### Finding the biaxial strain in the (0001) plane at which Cd2TeS (P3m1) reaches a target mean nearest-neighbour distance

This search varies the biaxial strain in the (0001) plane for Cd2TeS (P3m1) until its mean nearest-neighbour distance comes within 0.0009 Å of 2.5913 Å. Each run uses PET-OMAD-S in UPET. Runs are possible only at -0.75, 0, +0.75 and +1.5 %.

A run at 0 % opens the search with 2.5976 Å.

Because stretching a crystal usually moves its atoms apart, a value that is too high calls for a step toward -0.75 %. That run yields 2.5914 Å. The setting -0.75 % meets the target with 2.5914 Å.